I have 8 crystals of space group Imm2 that contain nitrogen to choose from and want one with a density of 6.24 g/cm³, within 0.30 g/cm³. The density is calculated with PBE in VASP, candidate by candidate.

I do not need to calculate the mean atomic mass. It is known for all candidates and listed here.

| candidate | mean atomic mass (u) |
|---|---|
| Hf2TaNb2N5 | 79.38 |
| ZrTiCrN3 | 38.85 |
| HfTiVN3 | 53.22 |
| Ta2CN | 96.98 |
| Ta3Nb5N8 | 69.96 |
| HfNb3N4 | 64.15 |
| YScInN3 | 48.45 |
| TaWN2 | 98.20 |

For crystals of space group Imm2 that contain nitrogen, earlier results suggest that the density is mostly higher where the mean atomic mass is higher. I let this guide the search.

I begin the search with HfTiVN3 and obtain a density of 8.68 g/cm³.

Too high, so the next candidate should have a lower mean atomic mass. I pick ZrTiCrN3, with 38.85 u, which gives 6.25 g/cm³.

So this is the crystal the search was after, and I stop here.